## Finding a crystal with the wanted volume per atom among crystals of space group P-6m2

We search 10 crystals of space group P-6m2 for one with a volume per atom of 9.7 Å³, within 1.0 Å³, and calculate each candidate in turn with PBE in the unnamed code. For each candidate we already know the mean atomic mass, as listed below.

| candidate | mean atomic mass (u) |
|---|---|
| CsSi2 | 63.03 |
| MgTe5 | 110.38 |
| Be3Te4 | 76.78 |
| Pd | 106.42 |
| TiSn2Te3 | 111.35 |
| Zn2SiN3 | 33.48 |
| AlGeSbH2 | 44.68 |
| RbCu2Os | 100.70 |
| Li2Mo3Sb | 70.58 |
| AlH5 | 5.34 |

The choice of candidates follows earlier results for crystals of space group P-6m2, in which those with a higher mean atomic mass mostly show a larger volume per atom.

The first candidate is MgTe5, and its volume per atom comes out as 47.4 Å³. We need a lower result, so we take AlGeSbH2, with a lower mean atomic mass of 44.68 u. The calculation gives 22.1 Å³. From the last two points, a straight line gave about 12.48 u for the mean atomic mass at the target. AlH5, with 5.34 u, was nearest among those left and gave 7.0 Å³. We need a higher result, so we take Zn2SiN3, with a higher mean atomic mass of 33.48 u. The calculation gives 13.6 Å³. We close the search with four runs done and no hit. The wanted crystal should have a mean atomic mass between 5.34 u and 33.48 u, according to the results and the search rule, but the list of untried candidates holds none in that range. The closest value belongs to AlH5, at 7.0 Å³.